Finding the pressure that gives Ge3Sn2C3 (P3m1) a target lattice parameter c

At which pressure does the lattice parameter c of Ge3Sn2C3 (P3m1) reach 16.164 Å, within 0.030 Å? You answer this with rev-vdW-DF2 calculations in Quantum ESPRESSO. For this task, you pick your runs from 0, 2, 4 and 6 GPa and from nothing else.

Run one uses 0 GPa and returns 16.753 Å. The current value is too high. From physics we know that pressure usually shortens the lattice parameters, so 2 GPa is the sensible next choice. It yields 16.502 Å. A linear estimate from the last two runs points to about 4.7 GPa. You take the closest setting, 4 GPa, and get 16.320 Å. From a linear estimate, the target lies at about 5.7 GPa. You run the nearest setting, 6 GPa, which gives 16.174 Å. With this result the search is complete.

The following table gathers the runs described above, in the order in which they ran.

```
pressure (GPa)   c (Å)
0               16.753
2               16.502
4               16.320
6               16.174
```